Search among crystals of space group P6_3/mmc for a given effective electron mass

Task: among 12 crystals of space group P6_3/mmc, find one with an effective electron mass of 0.49 mₑ ± 0.01 mₑ. Candidates are calculated one by one with LDA in FLEUR. Geometries: relaxed earlier with PBEsol. From earlier calculations, the minimum direct gap is available for every candidate. These values are tabulated below.

```
candidate  minimum direct gap (eV)
Na3P                           0.4
LiYO2                          3.3
GaCuO2                         1.7
Hf2SN2                         1.9
GaInO3                         1.7
Li3P                           2.0
AlAgO2                         2.6
C                              4.9
NaNbSe2                        1.2
BaLiBi                         0.6
ScAgO2                         2.7
GaAgO2                         1.8
```

Among crystals of space group P6_3/mmc, earlier results indicate that a larger minimum direct gap mostly goes with a larger effective electron mass. The choice of candidates was guided by this.

For Na3P, taken first, the effective electron mass is found to be 0.07 mₑ. Too low. Next is LiYO2, whose minimum direct gap is larger (3.3 eV). Result: 0.50 mₑ. This crystal is the one sought, and the search ends here.